Our target is a band gap of 1.38 eV for Zn2TeSe (P3m1), within 0.01 eV, and the setting to vary is the strain along [0001] under uniaxial stress. Each run is an HSE06@PBE calculation in GPAW. The structures used here come from an earlier relaxation with r2SCAN, a different method from the one used for the values. The choice is limited, as the calculations can be carried out only at -3.6, -2.4, -1.2 and 0 %.

Starting at −2.4 %, we obtain 1.43 eV. This is above the target, but one run alone cannot say in which direction to move. A second run at −1.2 % gives 1.38 eV. That is within the tolerance, so the search stops here.